## Mg2Zn3O5 (Imm2): choosing the biaxial strain in the (010) plane to obtain a given in-plane stress

We seek the biaxial strain in the (010) plane at which Mg2Zn3O5 (Imm2) attains an in-plane stress of -2.09 GPa, within 0.20 GPa, using PBEsol calculations in VASP. Calculations are, however, available only at -1, -0.5, +0.5 and +1 %, so the answer must be drawn from these settings alone.

The first run, at +1 %, gives 2.23 GPa. Because more stretching needs more tensile stress, a value that is too high indicates which side of the range to explore. The next run, at -0.5 %, yields -1.09 GPa.

On a linear estimate, the target should be met at approximately -0.95 %. The closest setting on offer is -1 %, and there the result is -2.18 GPa. With the target met to within the tolerance, nothing further is required.

The table that follows sets out all of these runs in the sequence in which they were performed.

```
strain (%)  in-plane stress (GPa)
1                            2.23
-0.5                        -1.09
-1                          -2.18
```